# Finding the biaxial strain in the (0001) plane that gives YScGaN3 (P3m1) a chosen density

At what biaxial strain in the (0001) plane does the density of YScGaN3 (P3m1) come to 6.07 g/cm³, give or take 0.01 g/cm³? This search answers the question with PBEsol calculations run in ABINIT. Runs are available at -2.25, -1.5, -0.75 and 0 % and at no other settings.

The first run, at −1.5 %, gives 6.00 g/cm³.

The value obtained so far is too low. Since stretching a crystal usually lowers its density, the next run uses −2.25 %, which gives 6.07 g/cm³. With this result inside the tolerance, we stop after two runs.